The task is to find the pressure that brings the volume per atom of AlIn3AsP3 (Amm2) to 20.058 Å³, within 0.050 Å³. Each run is a calculation with PBE in VASP 6.6.1. The choice of setting is limited. A run can be made at 0, 1, 2 and 3 GPa only.

We begin at 3 GPa. The result is 19.913 Å³. The current value is too low. We recall that pressure lowers the volume per atom. This points to 2 GPa as the next setting, and the calculation gives 20.149 Å³. The settings 2 GPa and 3 GPa are neighbours, and the target of 20.058 Å³ lies between their results. Neither result is within the tolerance. The closest is 2 GPa, with 20.149 Å³. A straight line between the two results reaches the target at about 2.4 GPa.